## Locating a crystal of specified maximum zone-centre phonon frequency without LO shift among crystals of space group P-4m2

This entry seeks a crystal with a maximum zone-centre phonon frequency without LO shift of 801.2 cm⁻¹, within 20.0 cm⁻¹, among 10 crystals of space group P-4m2. Each candidate is calculated in turn with PET-OMAD-S, using UPET. Values of the bulk modulus from earlier calculations are given for each candidate in the table below.

\begin{tabular}{lr}
\hline
candidate & bulk modulus (GPa) \\
\hline
Ga2SbP & 61.11 \\
Ga3InTl2P6 & 66.98 \\
InBP2 & 99.82 \\
In6BiSb5 & 44.33 \\
Ga6BiSb5 & 46.73 \\
Al6BiSb5 & 49.14 \\
Cd4Se3S & 53.28 \\
WSiC2 & 232.95 \\
TiAl2W5 & 220.51 \\
YTaGa3Ag3 & 98.94 \\
\hline
\end{tabular}

In earlier results for crystals of space group P-4m2, those with a higher bulk modulus have mostly shown a higher maximum zone-centre phonon frequency without LO shift. The search makes use of this.

The search begins with InBP2, which gives 630.0 cm⁻¹. The result falls short of the target. The next candidate is therefore TiAl2W5, whose bulk modulus is higher at 220.51 GPa, and it yields 344.3 cm⁻¹. The value for TiAl2W5 departs from the target rather than approaching it, so the bulk modulus is only a partial guide. With the result below the target, WSiC2 follows, having a bulk modulus of 232.95 GPa, which is higher. Its result is 798.2 cm⁻¹. This crystal meets the target within the tolerance and is the one sought, found after three runs.